Goal: a band gap of 1.010 eV for YGaN2 (P3m1), within 0.006 eV, by choice of biaxial strain in the (0001) plane. The runs are done with PBEsol in SIESTA. Only the settings -3, -2, -1 and 0 % are available for runs.

The search begins at 0 %, with a result of 0.968 eV.
The first result, taken at an end of the range, was too low. This leaves only one direction open. Running with -1 % gives 1.011 eV.
The deviation from the target of 1.010 eV is within the tolerance, so no further runs are needed.
Interpolated between the runs, 1.010 eV corresponds to about -0.98 %.